Question: at which share of Te replaced by Se does the lattice parameter c of ZnCu2GeTe4 (I-4) reach 11.205 Å, within 0.040 Å? Answered by calculations with r2SCAN in the unnamed code. Restriction: the setting is limited to 0, 25, 50, 75 and 100 %.

First run, at 0 %: 11.992 Å.

Since the first run already sat at an end of the range and came out too high, every remaining candidate lies on one side of it. Next: 25 %. Result: 11.764 Å.

The linear estimate is about 86 %, and the nearest setting available is 75 %. It gives 11.329 Å.

The last two runs, joined by a straight line, put the target near 89 %. Run at 100 %, the closest available: 11.110 Å.

Between 75 % and 100 % there is no further setting, and the target of 11.205 Å lies between their results. Neither result is within the tolerance. The best available is 100 %, which gives 11.110 Å. Interpolating linearly gives an estimate of about 89 % for the target.